Dependence of the density of Zr2NiPtSi4 (Pm) on the biaxial strain in the (100) plane

This section determines the biaxial strain in the (100) plane that brings the density of Zr2NiPtSi4 (Pm) to 7.30 g/cm³, to within 0.02 g/cm³, using r2SCAN as implemented in VASP 6.6.1. Calculations are available only at the settings -1.5, 0, +1.5 and +3 %.

The search begins at 0 %, where the result is 7.17 g/cm³. At this stage the value was too low. It is known that stretching a crystal usually lowers its density. The search therefore turned to -1.5 %, and the result was 7.29 g/cm³. That result is within the tolerance, and the search is complete after two runs.